Selection from crystals that contain calcium by formation energy

Among 11 crystals that contain calcium, a crystal with a formation energy of -2.3976 eV/atom, within 0.1000 eV/atom, was sought. The formation energy was calculated for one candidate at a time with PBEsol in Quantum ESPRESSO. The candidates and their volumes per atom, as obtained in earlier calculations, are as follows.

```
candidate             volume per atom (Å³)
CaSnSO2 (P4/mmm)                     16.49
SrCaRu2O6 (Imm2)                     11.61
BaCaScTaO6 (F-43m)                   13.29
CaY2Te2Se2 (P2/m)                    30.40
CaTiO3 (I4/mcm)                      11.07
CaScAgN2 (R3m)                       14.62
BaCaZrHfO6 (I-4)                     13.65
Ca2Fe2S2OF2 (I4/mmm)                 13.89
CaSiBN (P4/nmm)                      12.48
SrCaCu2O4 (P4/mmm)                   12.19
CaAg3 (Cu3Au type)                   19.73
```

For crystals that contain calcium, earlier results indicate that the formation energy tends to be higher when the volume per atom is larger. This was used to select the next candidate. Starting with BaCaZrHfO6, the formation energy comes out as -3.3981 eV/atom. Since the value falls short of the target, CaAg3 was taken next because of its larger volume per atom of 19.73 Å³. The result is -0.1237 eV/atom. Linear estimate: a volume per atom of about 15.51 Å³. Nearest remaining candidate: CaScAgN2, with 14.62 Å³. Result: -0.6106 eV/atom. This is above the target, so a crystal with a smaller volume per atom was chosen next: Ca2Fe2S2OF2, whose volume per atom is 13.89 Å³. It gives -2.0633 eV/atom. The search was stopped after four runs. According to the results so far and the rule used to select candidates, the sought crystal should have a volume per atom in the range 13.65 Å³ to 13.89 Å³. No untried candidate lies in this range, and the closest value obtained was -2.0633 eV/atom, for Ca2Fe2S2OF2.